This part of the data set asks at which share of Mn replaced by Hf the formation energy of Mn3As2 (C2/m) reaches −0.1498 eV/atom, within 0.0400 eV/atom. The answer comes from calculations with PBEsol in the unnamed code. Calculations exist at 0, 16.7, 66.7, 83.3 and 100 %. Settings in between were not run.

The first setting tried is 100 %, and the result is −0.8930 eV/atom. The search started at one end of the available settings. That first value is too low, so the remaining candidates all lie on one side, and 66.7 % comes next. Its result is −0.7245 eV/atom. Since the last step did not go far enough, 16.7 % is tried next, and it gives −0.3017 eV/atom. The last step went the right way but not far enough, so the next run is at 0 %, further on. It gives −0.1655 eV/atom. That lies close enough to the target of −0.1498 eV/atom, so no further runs are needed.